Calculations with PBE in GPAW determine the biaxial strain in the (0001) plane at which the minimum direct gap of AlIn3O6 (R3) comes to 1.835 eV, within 0.010 eV. The available settings are limited to -1.6, -0.8, 0, +0.8 and +1.6 %.

The first run, at +0.8 %, gives 1.662 eV. This is too low, and one run does not show which way to go. A second run at +1.6 % gives 1.582 eV. By a straight line through the two latest values, the target lies at about -0.93 %. At -0.8 %, the nearest setting, the result is 1.790 eV. A linear estimate points to roughly -1.32 %, so the next run is at the nearest setting, -1.6 %. It gives 1.837 eV. The target of 1.835 eV is met within the tolerance, and the search is complete.